### Biaxial strain in the (100) plane needed for a chosen volume per atom in BiO2 (C2/c)

Goal: find the biaxial strain in the (100) plane that gives BiO2 (C2/c) a volume per atom of 14.65 Å³, to within 0.06 Å³. Each run is an r2SCAN calculation in VASP. The available settings are -3, -1.5, 0, +1.5 and +3 %. No other settings can be run.

A first calculation at 0 % returns 14.30 Å³. So far the result is too low. We know that stretching a crystal usually gives it more volume. This points to +1.5 %, which gives 14.62 Å³. This is within the tolerance, so the search ends.